# Finding the strain along [1-100] under uniaxial stress that gives ReWSe2S2 (P-6m2) the wanted density of states at the Fermi level

Here's the question: at which strain along [1-100] under uniaxial stress does the density of states at the Fermi level of ReWSe2S2 (P-6m2) reach 0.447 states/eV per atom, to within 0.009 states/eV per atom? We answer it with PBE+D3(BJ) calculations in VASP 6.6.1. Our options for the calculation are -2, -1, 0, +1 and +2 %. Any answer has to be one of these.

Our first run is at 0 %, and it returns 0.408 states/eV per atom.

Lower than we want. A single run can't show the direction, so we take -1 % next and get 0.359 states/eV per atom.

Put a straight line through the last two results and it crosses the target around +0.8 %. The closest setting on offer is +1 %, which gives 0.451 states/eV per atom.

That is within the tolerance, so we stop.